For YCI (single layer), we look for the strain along the line at right angles to a shortest lattice vector under uniaxial stress that gives a work function of 4.68 eV, to within 0.01 eV. Each run is an LDA calculation in GPAW 26.7.0. The choice is restricted to 0, +1.5, +3 and +4.5 %, since these are the only settings at which a run can be made.

At +4.5 %, the starting point, the result is 4.77 eV. An extreme setting was used first, and it produced a value above what we want. The search can only go one way from there. The next run, with +1.5 %, gives 4.68 eV. That is close enough to the target of 4.68 eV, so we stop.